This search determines the pressure that brings the lattice parameter b of NiCuRu (Imm2) to 3.5305 Å (tolerance 0.0020 Å). Each run is an LDA calculation in VASP. Runs are available only at 0, 2.5, 5, 7.5 and 10 GPa.

Run 1 at 0 GPa: 3.5812 Å.
The last result is too high. Given that pressure usually shortens the lattice parameters, the search continues with 5 GPa. The result there is 3.5550 Å.
From the last two runs, a straight line places the target at roughly 9.7 GPa, so the nearest available setting, 10 GPa, is run next and gives 3.5312 Å.
The result matches the target of 3.5305 Å within the tolerance, so the search stops after three runs.